**Screening crystals of space group Cm by Young's modulus**

Which of 15 crystals of space group Cm has a Young's modulus of 37.2 GPa, within 4.0 GPa? Each candidate is calculated in turn. The calculations use PET-MAD-S 1.6+D3(BJ) in UPET. Earlier calculations supply the volume per atom. The table gives it for every candidate.

| candidate | volume per atom (Å³) |
|---|---|
| Al6Ga2P7N | 18.8 |
| SbP5 | 21.4 |
| AlGaSe3 | 22.2 |
| Mg3CdSe2S2 | 24.7 |
| PtSn3Se2S6 | 22.5 |
| Al2Ga2InSb5 | 29.8 |
| ZrHf2Se4S2 | 24.4 |
| GeSn2Se4S2 | 23.9 |
| Zn3TeSeS | 23.0 |
| Hf2SeS3 | 23.1 |
| GaIn5Sb4P2 | 30.2 |
| Al2GaB3P6 | 15.6 |
| Zn2BeHg3Te6 | 30.3 |
| Hf2Se3S | 24.5 |
| Bi3SbTe3SeS2 | 30.7 |

Earlier results cover crystals of space group Cm. In them, a lower Young's modulus usually accompanies a larger volume per atom. That trend guides which candidate comes next. The opening candidate is GaIn5Sb4P2, with a result of 62.2 GPa. This lies above the target. The search moves to a larger volume per atom. The candidate is Bi3SbTe3SeS2 (30.7 Å³), and it gives 39.9 GPa. This is the crystal sought. The search is complete.